**Which of the crystals of three elements reaches a given band gap**

Among 10 crystals of three elements, we look for one with a band gap of 3.984 eV within 0.200 eV, calculating the band gap with PBE in ABINIT for one candidate at a time.

The following table shows the formation energy of each candidate, taken from earlier calculations.

| candidate | structure | formation energy (eV/atom) |
|---|---|---|
| SiGe2Sn3 | P3m1 | 0.07 |
| Si2Ge3C3 | P3m1 | 0.42 |
| K2PtI6 | Fm-3m | −0.89 |
| ScAlO3 | R-3 | −3.20 |
| NbAlO4 | P-4m2 | −2.59 |
| YTaO4 | P2/c | −3.26 |
| TiZnPt2 | Heusler | −0.74 |
| ZnHF | half-Heusler | −0.76 |
| Ga3Sb2P | C222_1 | −0.22 |
| Cd2SeS | R-3m | −0.50 |

The choice follows a trend from earlier results for crystals of three elements: where the formation energy is higher, the band gap is mostly smaller.

We begin with NbAlO4, which gives 2.200 eV. The value falls short of the target, so we move to YTaO4, whose formation energy of −3.26 eV/atom is lower. It gives 4.085 eV. With this value within the tolerance, the search has found its crystal after two runs.